The aim is to find, among 11 crystals that contain sodium, one with a band gap of 3.5 eV, within 0.1 eV. Candidates are calculated one by one with HSE06 in VASP. Before these calculations, each structure was relaxed with PBEsol. Each candidate's mean atomic mass, known beforehand, is given below.

```
candidate    structure  mean atomic mass (u)
NaGaTe2          I-42d                 86.98
NaLi5Bi2          P3m1                 59.46
NaLi2AgH8N4         C2                 13.05
NaRhO2            R-3m                 39.47
Na3Sb         P6_3/mmc                 47.68
Na3In2F5        I4/mmm                 39.36
Na3Bi         P6_3/mmc                 69.49
Na2Zn3Te4        P-43m                 83.61
NaLaTi2O6        Fm-3m                 35.36
NaFeO2        P4_12_12                 27.71
NaH          rock salt                 12.00
```

For crystals that contain sodium, earlier results link a higher mean atomic mass to a smaller band gap in most cases, which helps pick the next candidate.

The search starts with Na3Sb, which gives 1.1 eV. The last result is too low. A lower mean atomic mass points to NaLi2AgH8N4 (13.05 u), which gives 3.6 eV. This crystal meets the target of 3.5 eV, and the search ends after two runs.